WMoO6 (single layer): strain along a shortest lattice vector under uniaxial stress required for a target minimum direct gap

The strain along a shortest lattice vector under uniaxial stress is sought at which WMoO6 (single layer) has a minimum direct gap of 1.92 eV, within 0.02 eV, using calculations with PW91 in GPAW 26.7.0. The calculations start from structures relaxed earlier with PBE. No settings other than -2.4, -1.2, 0, +1.2 and +2.4 % were accessible to the calculations.

Starting at -1.2 %, the result is 2.11 eV. The value is too high, but one run cannot show the direction. A second run at 0 % gives 1.99 eV. By a linear estimate from the last two runs, the target lies at about +0.7 %. The nearest setting, +1.2 %, yields 1.87 eV. The search ends without a match. The settings 0 % and +1.2 % are neighbours whose results bracket the target of 1.92 eV, though both miss the tolerance. The closest result is that of +1.2 %, at 1.87 eV, and a linear estimate puts the target at about +0.7 %.